# Dependence of the volume per atom of TiSiC2 (P3m1) on the biaxial strain in the (0001) plane

The aim is to find the biaxial strain in the (0001) plane at which the volume per atom of TiSiC2 (P3m1) reaches 11.90 Å³, within 0.02 Å³. Calculations with PBE in VASP 6.6.1 are used to answer this. Calculations are available only at the settings -2, -1, 0, +1 and +2 %.

Starting at 0 %, the calculation produces 11.79 Å³. The value so far is too low. Since stretching a crystal usually gives it more volume, the next run used +2 %, which gave 11.97 Å³.

A straight line through the last two runs reaches the target at about +1.2 %. The nearest available setting is +1 %, which gives 11.89 Å³. This meets the target of 11.90 Å³ within the tolerance, and the search concludes after three runs.